## Which of the crystals that contain gallium reaches the wanted band gap

The question here is which of 13 crystals that contain gallium has a band gap of 2.3 eV, within 0.1 eV. The band gap is calculated for one candidate at a time with SCAN in VASP. For all candidates the mean atomic mass is known in advance, as the following table shows.

```
candidate         mean atomic mass (u)
GaIn2SbP2 (Imm2)                    81
Cr3GaP (Pm-3m)                      51
Ga4As3N (P-43m)                     65
GaAlSb2 (P-4m2)                     85
Ga3SbAs2 (P3m1)                     80
ScGaN2 (P-4m2)                      36
GaRu (CsCl type)                    85
Ga3InP4 (P-4m2)                     56
GaF3 (R-3c)                         32
ScAl2Ga2N5 (R3m)                    31
LuGaO3 (R3m)                        59
KAl2Ga (F-43m)                      41
Ga3InP4 (P-43m)                     56
```

The choice is guided by earlier results for crystals that contain gallium, where the band gap is mostly smaller when the mean atomic mass is higher.

1. The search starts with KAl2Ga, and the calculation gives 0.0 eV.
2. Since the result lies below the target, a crystal with a lower mean atomic mass is taken next: ScAl2Ga2N5, at 31 u, which gives 3.0 eV.
3. Drawing a straight line through the two most recent results places the target near a mean atomic mass of 33 u. The nearest remaining crystal is GaF3, at 32 u, which yields 6.1 eV.
4. Against the rule of thumb, the result for GaF3 lies further from the target than before, so the mean atomic mass does not account for everything. The search proceeds. With the last result too high, ScGaN2 is chosen next for its higher mean atomic mass of 36 u. Its calculation gives 2.2 eV.

Since the result lies within the tolerance around the target of 2.3 eV, this crystal is the one sought, and the search is complete.